Among 10 films that contain oxygen, we seek an electron affinity of 0.81 eV, allowing a deviation of 0.20 eV. Calculations with PBE0@PBE in GPAW 26.7.0 proceed one candidate at a time. The geometries rest on r2SCAN, with which we relax each crystal before the calculations reported here. Previous calculations provide the band gap of all candidates, and the following table summarizes them.

```
candidate       crystal structure    film  band gap (eV)
ZnO(110)              zinc blende  11.3 Å           3.44
BaZrO3(100)                I4/mcm   6.0 Å           5.56
Ge2N2O(110)                Cmc2_1   9.8 Å           4.23
Li2SiO3(110)               Cmc2_1   4.7 Å           6.18
K2Zn6O7(100)             P4_2/mnm  10.8 Å           3.51
InHO2(100)                 Pmn2_1   6.7 Å           4.07
Rb2CO3(10-11)            P6_3/mcm   6.1 Å           4.48
SnSiO4(010)              P2_12_12   7.4 Å           4.21
ZnSi2SnO6(001)               C2/c   7.7 Å           5.02
GeO2(0001)                 P3_221   5.7 Å           4.74
```

The choice of the next candidate follows a trend seen in earlier results for films that contain oxygen: a larger band gap mostly comes with a smaller electron affinity.

The search starts with Ge2N2O(110). Its electron affinity is 3.63 eV. Since the result exceeds the target, the next candidate has a larger band gap. We take BaZrO3(100) (5.56 eV) and find 0.72 eV. The result meets the target of 0.81 eV, so this crystal is the one sought.